## Finding a crystal with a wanted maximum zone-centre phonon frequency without LO shift among crystals of two elements

The question is which of 13 crystals of two elements reaches a maximum zone-centre phonon frequency without LO shift of 813 cm⁻¹, with a tolerance of 20 cm⁻¹. PBE calculations in Quantum ESPRESSO test one candidate at a time. Earlier calculations supply the mean nearest-neighbour distance for all candidates, which are listed here.

| candidate | structure | mean nearest-neighbour distance (Å) |
|---|---|---|
| VC | rock salt | 2.08 |
| SrBr2 | fluorite | 3.23 |
| SiGe | zinc blende | 2.42 |
| V3S2 | R32 | 2.28 |
| CsCl | rock salt | 3.53 |
| RbH | rock salt | 3.02 |
| LiPt3 | Cu3Au type | 2.74 |
| SiSn | rock salt | 2.83 |
| AlAs | wurtzite | 2.48 |
| NbRu | CsCl type | 2.75 |
| NaO | P-62m | 1.97 |
| MoSi2 | I4/mmm | 2.60 |
| Y2O3 | P-3m1 | 2.28 |

Within crystals of two elements, mean nearest-neighbour distance and maximum zone-centre phonon frequency without LO shift mostly move in opposite directions in earlier results, with a larger mean nearest-neighbour distance giving a lower maximum zone-centre phonon frequency without LO shift. This guides which candidate comes next.

Calculated first, MoSi2 gives a maximum zone-centre phonon frequency without LO shift of 425 cm⁻¹. That is too low, so a crystal with a smaller mean nearest-neighbour distance comes next: NaO, with 1.97 Å. It gives 823 cm⁻¹. Its result matches the target of 813 cm⁻¹ within the tolerance, and the search stops after two runs.